Choosing the biaxial strain in its plane for a wanted film height of NbMoS4 (single layer)

Question: at which biaxial strain in its plane does the film height of NbMoS4 (single layer) reach 3.083 Å, within 0.004 Å? Calculations with r2SCAN in VASP 6.6.1 answer it. Runs are possible only at 0, +1, +2 and +4 %.

At 0 %, the first run gives 3.106 Å.

Because the first run already sits at the end of the available range and its result is too high, the search continues on the one remaining side with +2 %, which yields 3.063 Å.

A straight line through the last two runs reaches the target at about +1.1 %. The nearest available setting, +1 %, gives 3.085 Å.

This is within tolerance of the target, so the search ends.